Screening crystals that contain cadmium for a specified minimum direct gap

The aim is to identify, among 13 crystals that contain cadmium, a crystal whose minimum direct gap is 1.04 eV to within 0.20 eV. Candidates are calculated one after another with PBE using Quantum ESPRESSO 7.5. Before the present calculations, each structure was relaxed with PBEsol.

The mean atomic mass, known for all candidates, is given in the table below.

```
candidate                  mean atomic mass (u)
Ta2Cd2O7 (Fd-3m)                          63.52
Zn4CdSe5 (R3m)                            76.88
CdZnS2 (Pm)                               60.48
MgCdS2 (R3m)                              50.21
AlInCdTe4 (I-4)                          109.23
Cd10Se9S (Cm)                             93.34
CdSnO3 (R-3)                              55.82
CdS (zinc blende)                         72.23
CdSiO3 (R32)                              37.70
RbCdF3 (cubic perovskite)                 50.97
MgCdSeS (Pmm2)                            61.94
MgZn2CdO4 (P3m1)                          41.43
MgCdC2O6 (R-3)                            25.67
```

The search draws on a tendency seen in earlier results for crystals that contain cadmium, where those with a higher mean atomic mass mostly have a smaller minimum direct gap.

The search starts with CdSnO3, which gives 1.27 eV. As the result exceeds the target, the next candidate should have a higher mean atomic mass. CdZnS2, with 60.48 u, yields 1.40 eV. Contrary to the tendency assumed, CdZnS2 gives a result further from the target. Other factors besides the mean atomic mass evidently play a part. To bring the result down, a crystal with a higher mean atomic mass is chosen, namely Ta2Cd2O7 at 63.52 u, and it yields 2.54 eV. For Ta2Cd2O7, the value departed from the target against expectation, which indicates that the mean atomic mass is not the only relevant factor. To bring the result down, a crystal with a higher mean atomic mass is chosen, namely Cd10Se9S at 93.34 u, and it yields 0.60 eV. The straight line through the two most recent results reaches the target at a mean atomic mass of about 86.58 u. Zn4CdSe5, whose mean atomic mass of 76.88 u is nearest, yields 0.90 eV. As the result falls within the tolerance, this crystal is the one the search was for.